### Finding the biaxial strain in the (10-10) plane that gives InP (wurtzite) its wanted volume per atom

The task: find the biaxial strain in the (10-10) plane that gives InP (wurtzite) a volume per atom of 24.9 Å³, within 0.1 Å³. We use PBEsol in VASP. The available runs use -2.4, -1.6, -0.8 and 0 %, and nothing lies in between.

At 0 %, the first calculation yields 25.4 Å³. The current result is too high. Since stretching a crystal usually gives it more volume, the next run moves to −0.8 %, which gives 25.1 Å³.

The last two runs, joined by a straight line, point to about −1.33 %. At −1.6 %, the nearest available setting, we find 24.9 Å³. The result falls within the tolerance, which completes the search.